Which of the films that contain silver has the required electron affinity

The problem is to find which of 10 films that contain silver has an electron affinity of 3.071 eV, within 0.070 eV. The electron affinity is calculated with HSE06 in VASP 6.6.1, for one candidate at a time. The structures on which these results rest had been relaxed with PBE beforehand.

The band gap of each candidate is known from earlier calculations and is listed in the following table.

```
candidate	crystal structure	film	band gap (eV)
Ga2Ag2TeS3(110)	–	8 Å, Te at the surface	2.6
AgGaS2(110)	–	8 Å, S at the surface	2.8
NaCr2AgSe4(11-20)	–	8 Å, Ag at the surface	0.9
Li4AgCl5(100)	I4/mmm	7.5 Å	4.6
Ag2O(111)	Pn-3m	8.3 Å	1.5
AgCl(110)	rock salt	11.9 Å	2.6
NaAgBrCl(11-20)	R3m	4.1 Å	4.4
YAgF4(11-20)	R-3m	7.9 Å	4.7
AgBiS(010)	Pnma	4.4 Å	0.9
AlAgSe2(110)	I-42d	10.7 Å	2.6
```

For films that contain silver, earlier results indicate that the electron affinity is mostly smaller where the band gap is larger. The choice of candidate is guided accordingly.

The search starts at Ag2O(111), whose calculated electron affinity is 4.354 eV.

This is too high, so a crystal with a larger band gap is taken next: NaAgBrCl(11-20), with a band gap of 4.4 eV. It gives 3.081 eV.

This meets the requirement, and the search is complete after two runs.